**Setting the volume per atom of Al2Ga4As3N3 (P3m1) by varying the biaxial strain in the (0001) plane**

For Al2Ga4As3N3 (P3m1), the volume per atom depends on the biaxial strain in the (0001) plane. The aim is a volume per atom of 16.39 Å³, within 0.03 Å³. We calculate it with r2SCAN in VASP. Calculations are available only at the following settings: -3, -2, -1 and 0 %.

A first calculation at -2 % yields 15.92 Å³.

The current value is too low. We recall that stretching a crystal usually gives it more volume. This points to 0 % as the next setting, and the calculation gives 16.37 Å³.

The target of 16.39 Å³ is thus met. The search required two runs.